# Dependence of the lattice parameter c of HfSnSe4 (P4/mmm) on the pressure

This section describes how I searched for the pressure at which the lattice parameter c of HfSnSe4 (P4/mmm) equals 6.91 Å within 0.01 Å, with calculations at the PBE level in GPAW 26.7.0. Only 0, 1, 2 and 4 GPa can be used as settings.

At 1 GPa, the first calculation yields 6.97 Å.

At this point the result was too high. It is known that pressure usually shortens the lattice parameters, so the next run used 2 GPa and gave 6.92 Å. That is close enough to the target of 6.91 Å, and no further runs were needed.